I searched for the pressure at which the calculated product of resistivity and mean free path of ZrRu (CsCl type) equals 15.55 ×10⁻¹⁶ Ω m² within 0.09 ×10⁻¹⁶ Ω m². All runs used PBEsol in the unnamed code. I could run the calculations only at the following settings: 0, 2, 4, 6 and 8 GPa.

I began at 0 GPa, which gave 15.74 ×10⁻¹⁶ Ω m². At the extreme setting used first, the result came out too high. This left settings on one side only, and the following run, at 2 GPa, gave 15.30 ×10⁻¹⁶ Ω m². The search ended without a match. The target of 15.55 ×10⁻¹⁶ Ω m² falls between the results for the neighbouring settings 0 GPa and 2 GPa, but both lie outside the tolerance. I report 0 GPa as the closest, at 15.74 ×10⁻¹⁶ Ω m², and linear interpolation places the target near 0.9 GPa.